Reaching a target minimum direct gap in ZnCd2PbSe4 (P3m1) by varying the pressure

The task is to find the pressure that brings the minimum direct gap of ZnCd2PbSe4 (P3m1) to 0.999 eV, within 0.006 eV. Each run is a PBE+D3(BJ) calculation in VASP 6.6.1. The atomic positions and cells had already been relaxed with PBE. Only the settings 0, 1.5, 3, 4.5 and 6 GPa are open to us.

The starting point is 0 GPa. There the value is 0.950 eV. The first run used an extreme setting. Its value is too low. Only settings on one side remain. The next run uses 1.5 GPa. It gives 1.002 eV. The result is close enough to 0.999 eV. The search is complete after two runs. Exactly 0.999 eV would correspond to about 1.41 GPa, interpolated between the runs.